We want the c-axis phonon-limited resistivity at 300 K of ZrH2 (I4/mmm) to come to 11.35 μΩ cm, give or take 0.20 μΩ cm, by changing the pressure. Each run is a calculation with r2SCAN in the unnamed code. Only the following settings are available for runs: 0, 4, 8 and 16 GPa.

The first run, at 0 GPa, gives 14.47 μΩ cm. The result at the extreme setting exceeds the target, which leaves settings on a single side. Of these, 4 GPa is the next to run, and it returns 12.78 μΩ cm. If the value changes linearly, the target lies at about 7.4 GPa. So we take 8 GPa, the nearest setting, and find 11.48 μΩ cm. The value falls within the tolerance, so no further runs are needed. In all, the search took three runs.

The following table gathers each run mentioned above, arranged in the order in which it was made.

| pressure (GPa) | c-axis phonon-limited resistivity at 300 K (μΩ cm) |
|---|---|
| 0 | 14.47 |
| 4 | 12.78 |
| 8 | 11.48 |